## The minimum direct gap of crystals of three elements: looking for a match

Here we ask which of 10 crystals of three elements comes within 0.100 eV of a minimum direct gap of 5.884 eV. Calculations with revPBE in SIESTA are run for one candidate after another. The atomic positions and cell shapes were relaxed in advance, using r2SCAN. We already know the mean atomic mass of all candidates, as the following table shows.

```
candidate         mean atomic mass (u)
Si5Ge7N16 (P1)                    31.2
Hf3TiO8 (P2/m)                    59.3
ScInO3 (R32)                      41.6
AlNO4 (P3_121)                    17.5
NiSnO3 (R3c)                      45.1
Zn2As2O7 (C2/m)                   35.7
LuNbO4 (P-4m2)                    55.3
Zn3Se2S (Cmc2_1)                  64.4
HfTiS4 (Pc)                       59.1
Hf3SnO8 (P2/m)                    65.2
```

We can use what earlier results tell us about crystals of three elements. In these, the ones with a higher mean atomic mass mostly have a smaller minimum direct gap, and this steers the search.

The search opens with Zn2As2O7, whose calculated minimum direct gap is 2.695 eV.

The result is below the target. We therefore move to a lower mean atomic mass and try AlNO4 (17.5 u), which gives 5.827 eV.

This is the crystal that meets the target, found after two runs.